The search looked for a band gap of 1.037 eV, within 0.060 eV, among 12 crystals that contain antimony. Each candidate was calculated in turn in GPAW 26.7.0 at the HSE06@PBE level. The geometries used here came from an earlier relaxation with PBE.

The candidates are listed below with their known mean atomic mass.

| candidate | structure | mean atomic mass (u) |
|---|---|---|
| NaSbO3 | Pnma | 38.55 |
| BiSb2I2Br | P2_1 | 131.03 |
| Al2GaSb2As | Pm | 73.69 |
| AlBSbP | R3m | 47.63 |
| B3SbAs2 | Imm2 | 50.67 |
| GaSbO4 | P3_121 | 42.58 |
| Ga3BSb4N8 | Pm | 51.19 |
| Al2SbP | F-43m | 51.67 |
| AlGaSb2N4 | Pm | 49.53 |
| Ta3SbO10 | Pmm2 | 58.90 |
| Al3SbAsP | P3m1 | 51.43 |
| Ca2SbF | R-3m | 55.23 |

The choice of candidates followed earlier results for crystals that contain antimony, in which a higher mean atomic mass mostly came with a smaller band gap.

GaSbO4 was calculated first. Its band gap was 3.886 eV.

A candidate with a higher mean atomic mass was needed because the result was too high. BiSb2I2Br, with 131.03 u, gave 0.400 eV.

The value lay below the target, so Al2GaSb2As, with a lower mean atomic mass (73.69 u), followed. It gave 1.027 eV.

As this crystal met the target of 1.037 eV, it was taken as the result of the search.